Which pressure gives Cu3SbS4 (I-42m) a volume per atom of 17.659 Å³? We accept results within 0.100 Å³. The calculations use VASP with PBE. The choice is limited to 0, 4, 8 and 12 GPa. A run at a setting in between is not possible.

The first setting is 0 GPa. It gives 20.021 Å³. So far the result is too high. Because pressure lowers the volume per atom, the next setting is 4 GPa. It gives 19.013 Å³. The linear estimate from the last two runs is about 9.4 GPa. The closest setting we can use is 8 GPa. There the result is 18.236 Å³. Fit a straight line to the last two points. It predicts the target at about 11.0 GPa. So we try 12 GPa, which gives 17.607 Å³. This meets the target. The search is over after four runs.